Finding the biaxial strain in the (001) plane at which AlMo3 (Pm-3n) reaches a target volume per atom

Our aim is to find the biaxial strain in the (001) plane at which AlMo3 (Pm-3n) has a volume per atom of 15.4 Å³, within 0.1 Å³. To this end we carry out a series of PET-OMAD-S calculations in UPET. We should keep in mind that runs are possible only at -2.4, -1.2, 0, +1.2 and +2.4 %.

We begin at 0 %, where the calculation yields 14.9 Å³. So far the result is too low. Physics tells us that stretching a crystal usually gives it more volume, and following that hint we move to +2.4 %, where the value comes out at 15.4 Å³. That falls within the tolerance, so no further runs are needed, and the search is complete after two runs.